Calculations with PET-MAD-S 1.6 (UPET) are used to find the biaxial strain in the (0001) plane that brings the in-plane stress of ZnCdHgS3 (P3m1) to 1.91 GPa, within 0.20 GPa. Calculations are available only at the following settings: -2, -1, +1 and +2 %.

Starting at +1 %, the calculation returns 0.96 GPa.

The current value is too low. Since more stretching needs more tensile stress, the next run uses +2 % and gives 1.88 GPa. The setting +2 % yields 1.88 GPa, which satisfies the target of 1.91 GPa. Two runs were needed.